I wanted to find out which of 10 crystals that contain iron had a net spin moment per atom of 0.80 μB, within 0.06 μB. The candidates were calculated one at a time with PBE in SIESTA. The atomic positions and cell shapes came from an earlier relaxation with PBEsol. The table below lists the density of states near the Fermi level of each candidate, taken from earlier calculations.

| candidate | structure | DOS within 0.2 eV of the Fermi level (states/eV per atom) |
|---|---|---|
| FeCo3 | Cmmm | 0.99 |
| La2FeSiO6 | P4/mmm | 0.21 |
| LiTlFe2 | P6_3/mmc | 0.79 |
| FeCo4 | C2/m | 0.95 |
| MnFeB2 | Pmc2_1 | 0.48 |
| TiFeO3 | R-3 | 0.39 |
| Fe3NiB4 | Imm2 | 0.49 |
| SrZrFe2O6 | Imm2 | 0.58 |
| FeSnBi2O6 | R3 | 0.28 |
| LaFeS3 | cubic perovskite | 0.73 |

For crystals that contain iron, earlier results had shown that a higher density of states near the Fermi level mostly went with a larger net spin moment per atom. The next candidate was chosen with this in mind. The first candidate was La2FeSiO6, with a calculated net spin moment per atom of 0.28 μB. The value was too low. The next candidate therefore had a higher density of states near the Fermi level: MnFeB2, with 0.48 states/eV per atom, which gave 0.80 μB. The result was within the tolerance, so this crystal was the one looked for.